Which of 16 crystals that contain sulfur has a minimum direct gap of 3.68 eV, within 0.20 eV? We calculate the minimum direct gap for one candidate at a time, with HSE06@PBE in GPAW. Before these calculations, all structures had been relaxed with LDA. The mean atomic mass is already known for every candidate. The table lists it.

```
candidate            mean atomic mass (u)
ZnAlBiS4 (I-4)                         61
Cd8Se3S5 (Pm)                          81
Na2SO4 (Fddd)                          20
Cd6TeSe2S3 (Cm)                        88
Na2S (antifluorite)                    26
Li2Bi2Se3S (Imm2)                      88
Zr3HfS8 (P-4m2)                        59
ZrHf3S8 (C2/m)                         74
Ag3AuS2 (R32)                          97
NaTaSO2 (P4/mmm)                       54
MgHgS2 (R3m)                           72
SiS2O6 (P2_1/c)                        21
MgPbS2 (R3m)                           74
HfS2 (P4_2/nmc)                        81
Ge2SeS (R3m)                           64
Na3LiS4 (P-3m1)                        26
```

Earlier results for crystals that contain sulfur show a pattern. Those with a higher mean atomic mass mostly have a smaller minimum direct gap. We use this to choose the next candidate. The first candidate is Ge2SeS. Its minimum direct gap comes out as 0.26 eV. This lies below the target. So we move to a lower mean atomic mass. Na2SO4 has 20 u and gives 7.42 eV. This is too high. So we pick a crystal with a higher mean atomic mass: ZnAlBiS4, with 61 u. It gives 2.46 eV. The straight line through the last two results reaches the target at a mean atomic mass of about 51 u, and NaTaSO2 (54 u) is closest among those left. It gives 2.60 eV. Too low. We need a lower mean atomic mass, so we take Na2S (26 u). It gives 3.70 eV. The result is close enough to 3.68 eV, and the search stops here.